## Finding the biaxial strain in the (010) plane that gives TaNbIn2O8 (P2) a desired minimum direct gap

To find out which biaxial strain in the (010) plane gives TaNbIn2O8 (P2) a minimum direct gap of 4.15 eV, within 0.01 eV, we carry out a series of r2SCAN calculations in the unnamed code. Calculations are available only at the following settings: -1.5, -0.75, 0, +0.75 and +1.5 %.

A first calculation at 0 % yields 4.08 eV.

That falls short of the target. To learn which direction helps, we make a second run at +1.5 %, which gives 3.97 eV.

A straight line through the last two runs reaches the target at about -0.95 %. The nearest available setting is -0.75 %, which gives 4.12 eV.

Following a straight line through the previous two results leads to about -1.20 %, so the next run is at -1.5 %. It gives 4.15 eV.

That is close enough to the target of 4.15 eV, and the search stops.